Finding the biaxial strain in the (001) plane at which Mn2CoNi (P2/m) reaches a set density

At which biaxial strain in the (001) plane does the density of Mn2CoNi (P2/m) reach 9.029 g/cm³, within 0.030 g/cm³? SevenNet-0 calculations in SevenNet answer this. No setting other than -2.4, -1.2, 0, +1.2 and +2.4 % can be run.

The search starts at 0 %, which gives 8.868 g/cm³. So far the result is too low. Because stretching a crystal usually lowers its density, the search moves to −1.2 %. The result there is 9.011 g/cm³. This is within the tolerance, so the search ends.